### Finding a crystal with a given mean nearest-neighbour distance among crystals that contain scandium

The task: find one of 12 crystals that contain scandium whose mean nearest-neighbour distance is 2.1378 Å, within 0.0100 Å. We calculate candidates one by one with HSE06 in the unnamed plane-wave code.

The table gives the known mean atomic mass of each candidate.

```
candidate,mean atomic mass (u)
La2ScInO6 (C2/m),53.4
Sc2CuO4 (I4/mmm),31.1
SrSc2TiO6 (P4/mmm),32.1
La2ScAlO6 (C2/m),44.6
Lu2ScAlO6 (C2/m),51.8
Ba2ScRuO6 (Fm-3m),51.7
ScTl3C3 (P6_3/mmc),99.2
ScGa3C3 (P6_3/mmc),41.5
Sc2AlN3 (I4/mmm),26.5
LiScRhSb (F-43m),69.1
La2ScGaO6 (C2/m),48.8
La2ScInO6 (P2_1/c),53.4
```

Earlier data on crystals that contain scandium show a trend. Those with a higher mean atomic mass mostly also have a larger mean nearest-neighbour distance. We let this trend guide the search. Candidate one is Sc2CuO4. The calculation gives 2.0010 Å. Below the target. Next comes La2ScAlO6, with a higher mean atomic mass of 44.6 u. It gives 2.0235 Å. This is too low. So we pick a crystal with a higher mean atomic mass: La2ScInO6 (C2/m), with 53.4 u. It gives 2.1446 Å. This is within the tolerance of the target, and the search stops after three runs.